Which of 12 crystals that contain calcium has a formation energy of -3.1429 eV/atom, to within 0.1000 eV/atom? The formation energy is obtained candidate by candidate from PBEsol calculations in VASP 6.6.1. Earlier calculations give the volume per atom of each candidate, as listed in the following table.

| candidate | volume per atom (Å³) |
|---|---|
| Ca3Ag3As2P (P-62m) | 20.15 |
| Sr3CaTe4 (Pm-3m) | 35.03 |
| CaZrSeO2 (P4/mmm) | 18.14 |
| CaAg (Cmcm) | 25.89 |
| Ca2Zn2SO3 (Pmm2) | 13.80 |
| SrCaHfMnO6 (Pmmm) | 12.01 |
| CaGeSnO5 (C2/c) | 12.87 |
| BaCaLi2As2 (P-3m1) | 22.91 |
| CaMgAgN (F-43m) | 16.78 |
| Ca3SiS (Imma) | 27.50 |
| Ca3Zn4As4 (Immm) | 19.93 |
| Ca2ScNbO6 (Pmm2) | 13.09 |

The choice of candidates rests on a trend seen in earlier results for crystals that contain calcium, where a larger volume per atom mostly comes with a higher formation energy. The initial calculation, for Ca3SiS, yields -1.0181 eV/atom. Since the result is too high, Ca2ScNbO6 is chosen next for its smaller volume per atom (13.09 Å³). Its calculation yields -3.1234 eV/atom. This crystal thus meets the target of -3.1429 eV/atom within the tolerance and ends the search after two runs.